A wanted band gap among crystals of space group P3m1 that contain sulfur

Which of 10 crystals of space group P3m1 that contain sulfur has a band gap of 0.743 eV, within 0.030 eV? This is found by calculations with PBE in FLEUR, one candidate at a time. The crystal structures were relaxed beforehand with rev-vdW-DF2. This is a different method. The table below gives the known mean atomic mass of every candidate.

| candidate | mean atomic mass (u) |
|---|---|
| GaGe2SbS5 | 55.2 |
| Re2Te2SeS | 123.1 |
| Hf2Te2SeS | 120.5 |
| CuGeSb2S5 | 60.0 |
| HgBiS2 | 118.4 |
| ScGe2SbS5 | 52.5 |
| GeBi3SbS7 | 87.1 |
| AgBiS2 | 95.2 |
| TaMoTe3S | 115.3 |
| Ge2SbAsS5 | 55.8 |

It has been found for crystals of space group P3m1 that contain sulfur that, where the mean atomic mass is higher, the band gap is mostly smaller. This guides the search.

The search begins with HgBiS2. It gives 0.000 eV. Too low a value is found. Next comes CuGeSb2S5, whose mean atomic mass is lower, at 60.0 u. The result is 0.000 eV. The value is too low. The next candidate, GaGe2SbS5, has a lower mean atomic mass (55.2 u). For it, 0.271 eV is obtained. The result is too low. A lower mean atomic mass is therefore sought. ScGe2SbS5 is chosen (52.5 u), and it gives 0.761 eV. This crystal meets the requirement. The search is finished after four runs.